## Screening films with (110) faces for a particular electron affinity

Which of 14 films with (110) faces has an electron affinity of 2.8 eV, within 0.1 eV? The electron affinity is calculated with PBE in CP2K, one candidate at a time.

Previous calculations have established the band gap of all the candidates, which are summarised in the table below.

```
candidate       crystal structure                     film  band gap (eV)
RbKCl2(110)                P4/mmm                   19.7 Å          4.763
InN(110)              zinc blende                   14.3 Å          0.298
HgSe(110)             zinc blende                    8.9 Å          0.605
InP(110)              zinc blende                    6.3 Å          0.738
TiSnS4(110)                  Imma                   10.2 Å          0.787
Y2Si2O7(110)                 C2/m                    5.4 Å          3.686
LiCl(110)                       –   7 Å, Li at the surface          5.180
Mg2ZnCdO4(110)               P4mm                    6.6 Å          1.093
ZrGeTe4(110)               Cmc2_1                    3.8 Å          1.156
SiC(110)              zinc blende          9.2 Å, H-capped          2.250
Cs2PtBr6(110)                   –   8 Å, Br at the surface          1.567
InSb(110)             zinc blende                   14.1 Å          0.420
GaIn2N3(110)                    –  11 Å, Ga at the surface          0.420
GaAs(110)             zinc blende                   18.3 Å          0.603
```

In films with (110) faces, as earlier calculations show, a larger band gap mostly coincides with a smaller electron affinity. The search takes this tendency as its guide.

For TiSnS4(110), the first crystal examined, the result is 5.6 eV. The last result lies above the target, which points to a crystal with a larger band gap. RbKCl2(110), at 4.763 eV, produces 1.3 eV. The target should lie near a band gap of 3.376 eV, by a straight line through the last two results. Y2Si2O7(110) has 3.686 eV, the nearest value left. The calculation gives 2.5 eV. Too low, then. Moving to a smaller band gap leads to Cs2PtBr6(110) (1.567 eV), for which the calculation returns 4.8 eV. Since the value is too high, the next candidate should have a larger band gap. SiC(110), with 2.250 eV, gives 2.9 eV. That matches the target of 2.8 eV, so this crystal is the one being looked for.